**Biaxial strain in its plane required for a given mean nearest-neighbour distance of PbI2 (single layer)**

Calculations with PBEsol in GPAW were used to establish at which biaxial strain in its plane the mean nearest-neighbour distance of PbI2 (single layer) comes to 3.2069 Å, with a tolerance of 0.0010 Å. The runs are restricted to the settings -1, 0, +1 and +2 %.

The first run, at 0 %, gave 3.2136 Å. It is known that stretching a crystal usually moves its atoms apart. Because the current value is too high, −1 % was chosen next, and it yielded 3.2075 Å. This is within the tolerance of the target, and the search was ended after two runs.